### Tuning the volume per atom of Si2Ge2Sn (Cm) by share of Ge replaced by C

This section reports on a search for the share of Ge replaced by C at which Si2Ge2Sn (Cm) attains a volume per atom of 24.008 Å³, with a tolerance of 0.500 Å³. All runs use MACE-MPA-0 in MACE. Only the settings 0, 25, 50 and 100 % are open to calculation in the present work.

The initial run was made at 50 % and produced 18.433 Å³. The value falls short of the target, but from one run it cannot be told which way to go. A second calculation at 25 % was carried out for this reason and yielded 21.281 Å³. On a straight-line estimate through the last two results, the target lies at about 1 %. The next run was therefore made at 0 %, the nearest possible setting, and gave 24.022 Å³. The run at 0 %, with 24.022 Å³, satisfies the target of 24.008 Å³. In total, three runs were made.

The following table records each of these runs in the sequence in which it was performed.

```
share replaced (%)  volume per atom (Å³)
50                                18.433
25                                21.281
0                                 24.022
```